For HgSe (P3_121), the biaxial strain in the (10-10) plane is sought at which the minimum direct gap equals 1.26 eV within 0.01 eV. The search uses HSE06@PBE as implemented in GPAW 26.7.0. Structural relaxation was carried out separately, with PBEsol, before the present calculations were run. The available runs are restricted to 0, +1.5, +3 and +4.5 %.

At 0 %, the starting point, the result is 1.13 eV.

Next is +3 %, which gives 1.19 eV. It was chosen because the first run, at an extreme of the range, gave a value below the target, so only one side of the range was left to search.

The last step went the right way but not far enough, so the next run is at +4.5 %, further on. It gives 1.26 eV.

This falls within tolerance, so the search is complete after three runs.